**Target volume per atom in crystals that contain phosphorus**

Among 17 crystals that contain phosphorus, the target is a volume per atom of 20.641 Å³ to within 0.600 Å³. Calculations use rev-vdW-DF2 in VASP and treat one candidate at a time. The mean atomic mass of each candidate is already known and listed below.

| candidate | structure | mean atomic mass (u) |
|---|---|---|
| SiP | Cmc2_1 | 29.5 |
| MgSnP2S6 | C2 | 39.7 |
| SiP2C | Pmn2_1 | 25.5 |
| Nb2Mo2P3C | P3m1 | 60.3 |
| Al3B3PN5 | Amm2 | 17.9 |
| SnPTe3 | C2/m | 106.5 |
| InPb2PO6 | Pmm2 | 65.6 |
| AlB7P8 | Pmm2 | 21.9 |
| BSbP2 | P-3m1 | 48.6 |
| MnPTe3 | R-3 | 93.7 |
| InP2N3 | P6/mmm | 36.5 |
| W4PI | P4mm | 148.9 |
| CoNiPI | P3m1 | 68.9 |
| AlB5P2N4 | Amm2 | 16.6 |
| BP | wurtzite | 20.9 |
| SiPbP2 | P3m1 | 74.3 |
| AlB4PN4 | Cm | 15.7 |

The search draws on a trend seen earlier for crystals that contain phosphorus: a higher mean atomic mass mostly comes with a larger volume per atom. For SnPTe3, the first candidate, the volume per atom comes out at 33.174 Å³. Above target, so the search moves to SiP, with a lower mean atomic mass (29.5 u), and obtains 20.460 Å³. This is the crystal the search was looking for.